Out of 10 crystals that contain phosphorus, which one has a Young's modulus of 126 GPa within 2 GPa? Candidates are calculated one at a time with PET-OMAD-S+D3(BJ) in UPET to answer this.

For each candidate, the mean nearest-neighbour distance is known from previous calculations and is shown below.

```
candidate            mean nearest-neighbour distance (Å)
Al4Ga2AsP5 (Cm)                                    2.347
AlGaInP3 (P3m1)                                    2.366
Al2Ga4P5N (C2)                                     2.172
Al6GaAs6P (Imm2)                                   2.417
Al4AsP3 (Amm2)                                     2.358
AlP (wurtzite)                                     2.347
Al3SbAsP (Imm2)                                    2.440
BiPS4 (I-4)                                        2.184
In6SbAs2P3 (P31m)                                  2.563
AlGaIn2As2P2 (Fmm2)                                2.425
```

Earlier results for crystals that contain phosphorus show that those with a larger mean nearest-neighbour distance mostly have a lower Young's modulus, which helps guide the choice of the next candidate.

1. For the first candidate, AlGaInP3, the calculated Young's modulus is 95 GPa.
2. That is too low, so the next candidate should have a mean nearest-neighbour distance that is smaller: BiPS4, with 2.184 Å. It gives 47 GPa.
3. For BiPS4 the value went the wrong way despite the rule of thumb, which shows that the mean nearest-neighbour distance alone does not decide the outcome. Even so, the search goes on. Being too low, this calls for a candidate with a mean nearest-neighbour distance that is smaller. Al2Ga4P5N, at 2.172 Å, gives 126 GPa.

The result for Al2Ga4P5N is 126 GPa, close enough to 126 GPa, so the search stops there after three runs.